At which pressure does the mean nearest-neighbour distance of Al3GaO6 (R3) come to 1.8354 Å, within 0.0010 Å? I settle this with PET-OMAD-S+D3(BJ) calculations in UPET 0.3.1. My calculations are restricted to the settings 0, 4, 8 and 12 GPa, so I cannot evaluate any value in between.

I start at 4 GPa. The result is 1.8538 Å. The last run left the value too high. Given that pressure usually brings the atoms closer together, the next setting should be 8 GPa. With it I get 1.8443 Å.

A straight line through the last two runs reaches the target at about 11.7 GPa. The nearest available setting is 12 GPa, which gives 1.8353 Å. This is close enough to 1.8354 Å, so no further run is needed.